# A worked search: the band gap of crystals that contain cadmium

Which of 8 crystals that contain cadmium had a band gap of 2.337 eV, within 0.030 eV? To find out, we calculated the band gap of one candidate at a time, using TASK in GPAW. We did not relax the structures in this step. They had already been relaxed with LDA. We already had the mean atomic mass of all candidates, as shown in the table below.

```
candidate	mean atomic mass (u)
Y2CdSe4 (spinel)	86.6
CdS (zinc blende)	72.2
Cd6SeS5 (P3m1)	76.1
CdTe (zinc blende)	120.0
Cd2TeS (P-4m2)	96.1
CdF2 (fluorite)	50.1
Cd6Te3SeS2 (Cm)	100.0
ZnCdTe2 (R3m)	108.2
```

Our choice was guided by earlier results for crystals that contain cadmium. In those, a higher mean atomic mass had mostly come with a smaller band gap. We started with CdS. Its band gap was 2.664 eV. The last value was too high, so we looked for a higher mean atomic mass. With 86.6 u, Y2CdSe4 fit, and it gave 1.672 eV. We drew a straight line through the last two results. It reached the target at a mean atomic mass of about 76.9 u, so we took Cd6SeS5, the closest remaining candidate at 76.1 u. It gave 2.320 eV. Since this matched the target of 2.337 eV closely enough, we had found the crystal we wanted.